This section determines the share of S replaced by Se at which BiSbS3 (R3m) attains a mean nearest-neighbour distance of 2.806 Å, with a tolerance of 0.006 Å. All runs use PET-OMat-S+D3(BJ) in UPET. The settings open to calculation are 0, 33.3, 66.7 and 100 %.

Starting at 33.3 %, we obtain 2.787 Å.

With the value below the target, a probe at 100 % follows. It returns 2.863 Å.

The results at 33.3 % and 100 % bracket the target. A run at 66.7 %, which lies between them, yields 2.808 Å.

With this result the target is met within the tolerance. In total the search took three runs.

The exact target of 2.806 Å would lie at roughly 63.5 %, by interpolation between the runs.